The target is a lattice parameter b of 7.3379 Å for Zr2Hf2SeS7 (Cm), within 0.0200 Å. The corresponding pressure is located by a sequence of HSE06 calculations in VASP 6.6.1. Calculations can be carried out only at 0, 2, 4 and 8 GPa.

A first calculation at 4 GPa gives 7.2408 Å. The current value is too low. It is known that pressure usually shortens the lattice parameters. The search therefore moves to 2 GPa, which yields 7.3320 Å. With this result inside the tolerance, the search ends.